For NbRu3O8 (Cmmm), we looked for the pressure at which the lattice parameter b was 6.8061 Å, give or take 0.0020 Å. We ran PET-OMat-S in UPET at one setting after another. We could only run calculations at 0, 2, 4 and 6 GPa, so we limited the search to these settings.

Our first run was at 6 GPa. It gave 6.7740 Å. We were too low at this stage. Since pressure usually shortens the lattice parameters, we moved to 4 GPa, on the side that should correct this. That run gave 6.7896 Å. We drew a straight line through the last two results. It crossed the target at about 1.9 GPa, so we ran the nearest available setting, 2 GPa, and got 6.8058 Å. This was within the tolerance, so the search stopped here.